A crystal with the wanted minimum direct gap among crystals that contain selenium

Task: among 15 crystals that contain selenium, locate one whose minimum direct gap lies within 0.080 eV of 2.335 eV. Each candidate gets its own PBE calculation in GPAW 26.7.0.

For each candidate, the formation energy is already known from earlier calculations. The table collects these values.

```
candidate	formation energy (eV/atom)
MgTiSe3 (R-3)	-1.084
MnPbSe2 (I4_1/amd)	-0.415
Cs5NaSe3 (P-62m)	-0.962
Mg4Te2SeS (P4/mmm)	-0.988
NaSbSe2 (P2/c)	-0.645
HgSe (P3_221)	-0.209
BaAg2Se2 (I4/mmm)	-0.859
Cd2SeS (C2/m)	-0.496
AgAsSe2 (P3m1)	-0.060
La4Se3S2O2 (Amm2)	-2.143
MgSe (wurtzite)	-1.262
Mg3CdSe2S2 (P3m1)	-1.156
K5LiSe3 (P-62m)	-1.008
CaSe (rock salt)	-2.023
Na3YMgSe4 (P-43m)	-1.131
```

Among crystals that contain selenium, a higher formation energy mostly goes with a smaller minimum direct gap, according to earlier results. The search uses this to pick candidates. The calculation for AgAsSe2, our first pick, gives 0.472 eV. That is too low, so we move to a crystal with a lower formation energy: MgSe, at -1.262 eV/atom. It gives 2.568 eV. We fit a straight line to the last two results and find a formation energy of about -1.128 eV/atom. Among the rest, Na3YMgSe4 (-1.131 eV/atom) is nearest. It gives 2.309 eV. This crystal is the one the search looks for, so it stops here.